Net spin moment per atom among crystals that contain lanthanum

Which of 10 crystals that contain lanthanum has a net spin moment per atom of 0.145 μB, within a tolerance of 0.020 μB? To answer this, the net spin moment per atom is computed for each candidate in turn with WC in SIESTA. The calculations rest on crystal structures obtained beforehand by relaxation with PBE. The table below lists the density of states near the Fermi level of every candidate, taken from earlier calculations.

```json
[
  {"candidate": "LaFeO3", "structure": "R-3c", "DOS within 0.2 eV of the Fermi level (states/eV per atom)": 0.5},
  {"candidate": "LaVSO2", "structure": "P4/mmm", "DOS within 0.2 eV of the Fermi level (states/eV per atom)": 0.5},
  {"candidate": "LaCoPO", "structure": "P4/nmm", "DOS within 0.2 eV of the Fermi level (states/eV per atom)": 0.3},
  {"candidate": "LaCo5", "structure": "P6/mmm", "DOS within 0.2 eV of the Fermi level (states/eV per atom)": 1.7},
  {"candidate": "KLaV2O6", "structure": "P4/mmm", "DOS within 0.2 eV of the Fermi level (states/eV per atom)": 0.3},
  {"candidate": "KLaCr2O6", "structure": "P4/mmm", "DOS within 0.2 eV of the Fermi level (states/eV per atom)": 0.5},
  {"candidate": "LaNiO3", "structure": "R-3c", "DOS within 0.2 eV of the Fermi level (states/eV per atom)": 0.4},
  {"candidate": "LaMn2Si2", "structure": "I4/mmm", "DOS within 0.2 eV of the Fermi level (states/eV per atom)": 0.6},
  {"candidate": "LaCoO3", "structure": "R-3c", "DOS within 0.2 eV of the Fermi level (states/eV per atom)": 0.8},
  {"candidate": "LaFeSO2", "structure": "P4/mmm", "DOS within 0.2 eV of the Fermi level (states/eV per atom)": 0.5}
]
```

In crystals that contain lanthanum, a higher density of states near the Fermi level has usually been associated with a larger net spin moment per atom. This observation, limited to crystals that contain lanthanum, guides the order in which candidates are examined. For LaMn2Si2, the first candidate, the net spin moment per atom is found to be 0.738 μB. This result is too high, so a crystal with a lower density of states near the Fermi level is taken next: LaCoPO, whose density of states near the Fermi level is 0.3 states/eV per atom. It gives 0.135 μB. The target is reached with LaCoPO, at 0.135 μB, after two runs in total.